I want to find the share of As replaced by P at which CdSnAs2 (I-42d) has a mean nearest-neighbour distance of 2.5743 Å, within 0.0060 Å. For this, I run PET-OMat-S calculations in UPET 0.3.1. My calculations are restricted to the settings 0, 25, 50, 75 and 100 %, so I cannot evaluate any value in between.

I begin with a run at 0 % and obtain 2.6721 Å. Because the starting setting was already at the edge of the range and its result was too high, the search can only move in one direction. I take 25 % and obtain 2.6101 Å. From a straight line through the last two results, I expect the target near 39 %. At 50 %, the nearest setting I can use, the result is 2.5981 Å. I estimate the target at about 100 % with a straight line through the previous two runs. Running at 100 %, the nearest setting, I obtain 2.5608 Å. Drawing a straight line through the last two runs puts the target at roughly 82 %. I take 75 %, the nearest available, and get 2.5747 Å. The result lies within the tolerance. I end the search after five runs.